## Search among films that contain fluorine for a given ionisation energy

Target: an ionisation energy of 8.79 eV, within 0.10 eV, among 9 films that contain fluorine. Calculations run one candidate at a time, with PBE in CP2K.

From earlier calculations, band gap for each candidate is as follows.

```
candidate              crystal structure                    film  band gap (eV)
K3Ca3Se2C3O7F3(11-20)                  –  8 Å, Se at the surface            2.7
Cs4RbF5(010)                        C2/m                   8.5 Å            4.1
Ca2HF3(010)                            –   7 Å, H at the surface            4.9
K2SiF6(110)                        Fm-3m                  11.7 Å            6.7
Ca2BrF3(010)                           –  8 Å, Br at the surface            2.3
CaF2(111)                       fluorite                  12.6 Å            6.7
SrBrF(100)                        P4/nmm                   8.3 Å            4.3
LuF3(0001)                         P-3c1                  10.3 Å            6.8
Ca2ClF3(010)                           –  8 Å, Cl at the surface            3.4
```

Guide for the choice: in earlier results for films that contain fluorine, band gap and ionisation energy mostly rise together, a larger band gap with a higher ionisation energy.

1. A first calculation for Ca2BrF3(010) gives 6.01 eV.
2. To raise the result, the next crystal has a larger band gap: Ca2HF3(010), at 4.9 eV. Its calculation gives 5.84 eV.
3. For Ca2HF3(010) the value moved away from the target, against the rule of thumb. The band gap alone does not decide, and the search continues. Since the value is too low, K2SiF6(110) is tried next for its larger band gap of 6.7 eV. It gives 8.37 eV.
4. Since the value is too low, LuF3(0001) is tried next for its larger band gap of 6.8 eV. It gives 8.86 eV.

This is the crystal sought, and the search ends.